The question addressed here is at which biaxial strain in the (0001) plane the volume per atom of CdH2O2 (P-3m1) reaches 9.74 Å³, within 0.01 Å³, and calculations with VASP at the PBE+D3(BJ) level are used to answer it. In practice this question can only be addressed at -2.4, -1.6, -0.8 and 0 %, since these are the only settings at which runs are possible.

A calculation at 0 % provides the starting value of 10.02 Å³. The result so far was too high, and since stretching a crystal usually gives it more volume, the next run used -0.8 %, which gave 9.93 Å³.

On a linear estimate the target lies at about -2.49 %, and at -2.4 %, the nearest setting available, one obtains 9.74 Å³. The result is therefore close enough to the target, and the search concluded after three runs.